### Locating a target surface energy among films that contain magnesium

A crystal with a surface energy of 0.5 J/m², within 0.1 J/m², was searched for among 13 films that contain magnesium. To this end, the surface energy was computed with SevenNet 0.13.0, using SevenNet-l3i5, for one candidate at a time.

Earlier calculations provide the mean nearest-neighbour distance for every candidate. These values are given below.

| candidate | crystal structure | film | mean nearest-neighbour distance (Å) |
|---|---|---|---|
| MgBeSe2(11-20) | P3m1 | 9.7 Å | 2.2981 |
| MgSiO3(11-20) | R-3 | 7.1 Å | 1.7794 |
| MgHgTeSe(11-20) | R3m | 8.9 Å | 2.6662 |
| MgGeO3(11-20) | R-3 | 7.4 Å | 1.8937 |
| Mg3Zn2O5(100) | C2/m | 17.3 Å | 2.0573 |
| MgZn2S3(11-20) | P3m1 | 5.8 Å | 2.3159 |
| MgAl2(11-20) | P-3m1 | 7.4 Å | 2.8122 |
| Mg4ZnO5(110) | I4/m | 4.7 Å | 2.0200 |
| Sr2MgWO6(100) | I4/m | 8.3 Å | 2.0153 |
| Mg5ZnO6(100) | C2/m | 19.0 Å | 2.1219 |
| MgIn2N2(11-20) | R-3m | 6.7 Å | 2.1509 |
| MgSi(010) | P-1 | 17.3 Å | 2.5687 |
| Mg4VO5(001) | I4/m | 8.5 Å | 2.1069 |

Candidates were selected with the help of earlier results for films that contain magnesium, which show that a larger mean nearest-neighbour distance mostly coincides with a lower surface energy.

The search was started with Mg4ZnO5(110), giving 1.6 J/m². The value being above the target, the next candidate was MgHgTeSe(11-20), which has a larger mean nearest-neighbour distance (2.6662 Å). It gave 0.2 J/m². According to a linear estimate, the target corresponded to a mean nearest-neighbour distance of about 2.5277 Å. The next candidate was MgSi(010) (2.5687 Å), which gave 0.5 J/m². With 0.5 J/m², MgSi(010) satisfies the target of 0.5 J/m², and the search was concluded after three runs.